A search of crystals that contain arsenic for a given elastic constant C44

Which of 10 crystals that contain arsenic has an elastic constant C44 of 97.1 GPa, within 3.0 GPa? The elastic constant C44 is calculated for one candidate at a time with PET-MAD-S 1.6 in UPET. The following values of volume per atom come from earlier calculations on the candidates.

| candidate | structure | volume per atom (Å³) |
|---|---|---|
| BeCuSn2As4 | I-4 | 23.0 |
| BePbAs2 | R3m | 23.8 |
| TaAs | P-62m | 20.1 |
| CaAlAs | P3m1 | 24.3 |
| AlGa2As2N | I-4m2 | 18.5 |
| Al5In2As7 | I-4m2 | 24.4 |
| Al2Ga2Sb3As | P3m1 | 27.5 |
| GaAlAs2 | P-4m2 | 22.9 |
| B4SbAs3 | P-43m | 14.8 |
| Ga3As2N | P3m1 | 18.8 |

For crystals that contain arsenic, earlier results suggest that the volume per atom and the elastic constant C44 mostly move in opposite directions. Candidates with a larger volume per atom are therefore expected to have a lower elastic constant C44.

Starting with Al2Ga2Sb3As, the calculated elastic constant C44 is 26.6 GPa. Because the last result falls short of the target, Ga3As2N is taken next for its smaller volume per atom of 18.8 Å³. Its result is 42.5 GPa. Since the value is too low, the next crystal should have a smaller volume per atom. The choice is B4SbAs3, at 14.8 Å³, and it yields 130.2 GPa. Because the last result exceeds the target, AlGa2As2N is taken next for its larger volume per atom of 18.5 Å³. Its result is 63.0 GPa. The search ends here without a match. From the results so far and the rule that guided the search, the wanted crystal should have a volume per atom between 14.8 Å³ and 18.5 Å³, but none of the untried candidates falls in that range. The closest result was that of B4SbAs3, with 130.2 GPa.